# Finding the share of Mg replaced by Ca that gives Mg3CdI2N2 (Cmm2) a chosen density

At which share of Mg replaced by Ca does the density of Mg3CdI2N2 (Cmm2) reach 4.03 g/cm³, to within 0.02 g/cm³? Calculations with PBEsol in SIESTA 5.4.2 are used to find out. Only the settings 0, 33.3, 66.7 and 100 % are available for calculation.

At 100 %, the starting point, the result is 3.85 g/cm³.

With the first run already at an end of the range and its value too low, there was just one direction left to go. Moving that way to 66.7 % gave 4.04 g/cm³. The result falls within the tolerance, so no further runs are needed. In all, two runs were made.